We want to find the thickness of a film with (100) faces at which KMgSb (P4/nmm) has a mean nearest-neighbour distance of 3.08 Å, give or take 0.01 Å. The runs use PBE in VASP 6.6.1. The choice is limited to 4.8, 9.7, 14.5 and 19.4 Å. Runs at other settings are not possible.

We start at 14.5 Å and obtain 3.11 Å.

This is too high, and one run does not tell us which way to go, so a second run is made at 19.4 Å. It gives 3.12 Å.

The direction was wrong. Going to the other side, to 4.8 Å, gives 3.01 Å.

The runs at 4.8 Å and 14.5 Å fall on either side of the target. We therefore run at 9.7 Å, between them, and get 3.08 Å.

This is within the tolerance, so the search ends here.